The strain along [001] under uniaxial stress at which the uniaxial stress of BaCdBiF (P4/nmm) reaches 0.3 GPa, within 0.1 GPa, is determined from calculations with r2SCAN in the unnamed plane-wave code. Runs are possible at -2, -1, +1 and +2 % only, and no other settings were considered.

The initial run is performed at −1 % and gives −0.3 GPa. The last value was found to be too low. This points to the side of +2 %, because more stretching needs more tensile stress, and a value of 0.6 GPa was obtained with that setting. A linear estimate from the last two runs places the target at about +1.0 %. The calculation is therefore performed at +1 %, the closest available setting, and yields 0.3 GPa. The target value, 0.3 GPa, is thus reached within the tolerance, and the search was stopped.